**Which pressure gives Sc2Hf2InN5 (R-3m) the wanted mean nearest-neighbour distance**

Target: a mean nearest-neighbour distance of 2.245 Å ± 0.002 Å for Sc2Hf2InN5 (R-3m), by adjusting the pressure. Calculations: PBE, VASP. Runs are restricted to 0, 3, 6 and 12 GPa, and no other settings can be requested.

A first run at 0 GPa yields 2.270 Å. The value so far is too high. Since pressure usually brings the atoms closer together, the next setting is 6 GPa, which gives 2.245 Å. With this result inside the tolerance, the search is complete.